# Finding the pressure that gives BeTe (zinc blende) a specified Poisson's ratio

At which pressure does the Poisson's ratio of BeTe (zinc blende) come to 0.268, within 0.003? Calculations with PET-OMAD-S, carried out in UPET, are used to answer this. Runs are possible at 0, 2, 4 and 6 GPa, and at no intermediate or other setting.

At 0 GPa, the first calculation yields 0.230. The first run, at the extreme setting, gave a value that was too low, which leaves only one direction open. The run at 4 GPa comes next and yields 0.268. The result agrees with the target of 0.268 within the tolerance, so the search is complete after two runs.